For Si3Ge5Sn2 (I-4m2), we vary the biaxial strain in the (001) plane and calculate the in-plane stress with rSCAN in VASP 6.6.1 until it meets 2.8 GPa, within 0.3 GPa. The search is limited to the settings -2.4, -1.2, +1.2 and +2.4 %.

At −2.4 %, the first calculation yields −3.4 GPa.
The value so far is too low. Since more stretching needs more tensile stress, the search moves to +1.2 %, which gives 1.5 GPa.
From a linear estimate on the last two points, the target lies at about +2.2 %. The run at the nearest setting, +2.4 %, gives 2.9 GPa.
That is within the tolerance, which ends the search after three runs.